## Share of Te replaced by Se and the lattice parameter b of Bi3SbTe4S2 (Cm)

Target: a lattice parameter b of 4.116 Å for Bi3SbTe4S2 (Cm), within 0.009 Å. Variable: share of Te replaced by Se. Method: r2SCAN+D3(BJ) in VASP. Only the following settings are available: 0, 25, 50, 75 and 100 %.

First run: 0 %, giving 4.242 Å. A value that is too high at an end setting leaves one direction open. The search takes that direction. 50 % gives 4.153 Å. The last two runs define a straight line. It hits the target near 71 %. The run at 75 %, the nearest setting, gives 4.116 Å. The target was 4.116 Å. This result is within the tolerance, so the search ends.